The biaxial strain in the (100) plane is sought at which the mean nearest-neighbour distance of SiGeSn2O8 (Pmmm) comes to 1.9244 Å, to within 0.0020 Å. Runs use r2SCAN with VASP. Calculations are available only at -1, 0, +1 and +2 %.

Starting at 0 %, the run gives 1.9116 Å.

The value so far is too low. Since stretching a crystal usually moves its atoms apart, the next run uses +2 %, which gives 1.9327 Å.

A straight line through the last two runs reaches the target at about +1.2 %. The nearest available setting, +1 %, gives 1.9247 Å.

With this run the target of 1.9244 Å is reached within the tolerance, after three runs in all.